**Which of the crystals of four elements has the wanted density**

Which of 13 crystals of four elements has a density of 6.07 g/cm³, to within 0.10 g/cm³? The density is calculated with PBE in VASP 6.6.1, one candidate at a time.

Below are the candidates and their already known mean atomic mass.

```
candidate   structure  mean atomic mass (u)
ZnBe2Te2O      P6/mmm                 59.10
Rb2AuPtF6       Fm-3m                 67.70
GaBi2Sb3S       P-62m                126.43
TaVTl6S8        P-43m                107.17
CaBeBC           P3m1                 17.98
ScAlSbP3        P-6m2                 47.77
TiGeSn2Se6      Fm-3m                 83.17
ZnAlC2N2       P6/mmm                 24.07
BaGaSiCl          R3m                 67.65
Zn2BeTeS2      P4/mmm                 55.25
CaAlBrCl3        P3m1                 42.22
CaAlBrCl3      P4/mmm                 42.22
Zn2CdSeS2      P4/mmm                 64.38
```

In earlier results for crystals of four elements, the density was mostly higher where the mean atomic mass was higher. This rule, limited to crystals of four elements, informs the selection.

Starting with TiGeSn2Se6, the result is 5.43 g/cm³. Too low. The next candidate should have a higher mean atomic mass, so TaVTl6S8 (107.17 u) is tried. It gives 6.10 g/cm³. Having found the crystal that meets the target, the search stops after two runs.